We search among 16 point defects in crystals that contain lithium for one with a substitution energy of 4.873 eV. A difference of 0.200 eV is allowed. Each candidate is calculated in turn with r2SCAN in the unnamed plane-wave code. The table shows the change in volume per atom for each candidate. These values come from earlier calculations.

\begin{tabular}{lrrr}
\hline
candidate & crystal structure & defect & change in volume (\%) \\
\hline
Li2ZrTeO6 & R3 & Ni-doped, cell of 40 atoms & 1.506 \\
Li2MnCoP2 & P-4m2 & Zn-doped, cell of 48 atoms & 0.602 \\
LiLa2FeO6 & R-3 & S-doped, cell of 40 atoms & 3.975 \\
LiO & P6\_3/mmc & Ca-doped, cell of 72 atoms & 3.442 \\
Li6BrClO2 & P4/mmm & Ni-doped, cell of 30 atoms & 0.495 \\
Li2O & Pnma & Cd-doped, cell of 48 atoms & 6.472 \\
Li2PNO2 & Cmc2\_1 & Si-doped, cell of 36 atoms & 1.611 \\
LiF & rock salt & S-doped, cell of 54 atoms & 5.458 \\
LiRuBi2O6 & P2\_1/c & Sn-doped, cell of 40 atoms & -0.113 \\
LiC2O2 & C2/m & P-doped, cell of 50 atoms & 3.560 \\
Li2Mg & Cmcm & Pb-doped, cell of 36 atoms & -0.942 \\
Ca3LiMgB3N6 & R-3m & C-doped, cell of 28 atoms & 1.398 \\
LiZrAlPd & F-43m & Na-doped, cell of 32 atoms & 1.177 \\
NaLi4F5 & I4/mmm & Zn-doped, cell of 50 atoms & 4.018 \\
LiGeBO4 & I-4 & Mg-doped, −1.2\% biaxial strain in the (001) plane, cell of 56 atoms & 0.927 \\
LiPd2Sn & Heusler & Au-doped, cell of 32 atoms & 1.171 \\
\hline
\end{tabular}

Among point defects in crystals that contain lithium, a larger change in volume per atom mostly goes with a higher substitution energy. Earlier results show this. It guides our choice.

We start with P-doped LiC2O2. The result is 0.816 eV. This is too low. So we pick a crystal with a larger change in volume per atom: Cd-doped Li2O, with 6.472 %. It gives 4.963 eV. The result is close enough to 4.873 eV, and the search stops here.